A search among crystals that contain titanium for a target density of states near the Fermi level

Among 13 crystals that contain titanium, one with a density of states near the Fermi level of 0.53 states/eV per atom within 0.04 states/eV per atom is sought. Candidates are calculated one after the other with PBE+SOC using GPAW 26.7.0. Structural relaxation had been carried out beforehand with PBE, and the resulting structures were used without further change. For all candidates, the mean atomic mass is known in advance and is given below.

<table>
<tr><th>candidate</th><th>structure</th><th>mean atomic mass (u)</th></tr>
<tr><td>HfTiSi4</td><td>Amm2</td><td>56.4</td></tr>
<tr><td>TiRe</td><td>Cmmm</td><td>117.0</td></tr>
<tr><td>TiW</td><td>Cmmm</td><td>115.9</td></tr>
<tr><td>HfTiWN3</td><td>P3m1</td><td>75.4</td></tr>
<tr><td>TiNbC</td><td>P3m1</td><td>50.9</td></tr>
<tr><td>HfTiTaN3</td><td>P3m1</td><td>74.9</td></tr>
<tr><td>HfTiNbN3</td><td>P3m1</td><td>60.2</td></tr>
<tr><td>TiTa</td><td>Cmmm</td><td>114.4</td></tr>
<tr><td>HfTi2V2Si3</td><td>Pm</td><td>57.5</td></tr>
<tr><td>ZrTiSi2</td><td>P2_1/m</td><td>48.8</td></tr>
<tr><td>TiAl2Ru3</td><td>P-3m1</td><td>67.5</td></tr>
<tr><td>ZrTi2VC4</td><td>Pmmm</td><td>35.7</td></tr>
<tr><td>TiMo</td><td>Cmmm</td><td>71.9</td></tr>
</table>

In selecting candidates, use is made of the observation, based on earlier results for crystals that contain titanium, that a higher mean atomic mass is mostly associated with a higher density of states near the Fermi level.

1. For ZrTiSi2, the first crystal considered, the density of states near the Fermi level comes out as 0.31 states/eV per atom.
2. The result is below the target, which points to a crystal with a higher mean atomic mass. For HfTiNbN3, with a mean atomic mass of 60.2 u, the value obtained is 0.39 states/eV per atom.
3. Linear estimation from the two latest results indicates a mean atomic mass of about 80.2 u. Of those remaining, HfTiWN3 (75.4 u) is the nearest, and it gives 0.46 states/eV per atom.
4. To raise the result, a candidate with a higher mean atomic mass is selected, namely TiTa (114.4 u). It yields 1.74 states/eV per atom.

After four runs, the search ends without a match. The results so far, read together with the rule that guided the search, place the wanted crystal at a mean atomic mass between 75.4 u and 114.4 u. However, none of the remaining candidates falls within this interval. The closest result was that of HfTiWN3, at 0.46 states/eV per atom, against a target of 0.53 states/eV per atom.